**Selecting a crystal from barium-doped crystals by its change in volume per atom**

I search 10 barium-doped crystals for a change in volume per atom of 6.4 %, within 0.2 %, calculating each candidate in turn with r2SCAN in the unnamed code.

The table gives the distance to the site's neighbours of each candidate, taken from earlier calculations.

```
candidate   crystal structure                      defect  mean distance to neighbours (Å)
K2Ge2Pb2O7                P-3  Ba-doped, cell of 39 atoms                           2.7674
CaAl2Ni3               P6/mmm  Ba-doped, cell of 36 atoms                           3.2449
Y2Si2O7                P2_1/m  Ba-doped, cell of 44 atoms                           2.7494
CsAgF3                 I4/mcm  Ba-doped, cell of 30 atoms                           2.9573
Sr2TiFeO6               Fm-3m  Ba-doped, cell of 40 atoms                           2.7849
KNbO3                    Amm2  Ba-doped, cell of 30 atoms                           2.8201
MgO2                     Pa-3  Ba-doped, cell of 48 atoms                           2.5391
YTaO4                    C2/c  Ba-doped, cell of 24 atoms                           2.6046
ThCN                     C2/m  Ba-doped, cell of 24 atoms                           2.7068
ThWB4                    Cmmm  Ba-doped, cell of 24 atoms                           2.9656
```

Earlier results for barium-doped crystals show that those with a larger distance to the site's neighbours mostly have a smaller value of change in volume per atom. I use this to choose the next candidate.

1. For Ba-doped ThWB4, the first candidate, the change in volume per atom comes out as 2.1 %.
2. Below the target. A crystal with a smaller distance to the site's neighbours comes next, Ba-doped YTaO4 with 2.6046 Å, giving 6.4 %.

With this crystal the search is complete after two runs.